Finding the thickness of a hydrogen-capped film with (11-20) faces that gives Si3Ge (R3m) a target electron affinity

This search aims to find the thickness of a hydrogen-capped film with (11-20) faces at which Si3Ge (R3m) attains an electron affinity of 3.655 eV, to within 0.030 eV, using PW91 calculations in VASP. Before these calculations, the structures had been relaxed with PBEsol. Because the runs could be performed only at 3.9, 5.8, 7.8 and 9.7 Å, the search for the wanted value is restricted to these settings.

A first calculation at 7.8 Å gives 3.534 eV. The value is too low. Because one run cannot indicate the direction, a second one at 3.9 Å is needed, and it gives 2.970 eV. Since the last change took the result further from the target, we try 9.7 Å on the other side and obtain 3.638 eV. This lies within the tolerance, so the search ends here.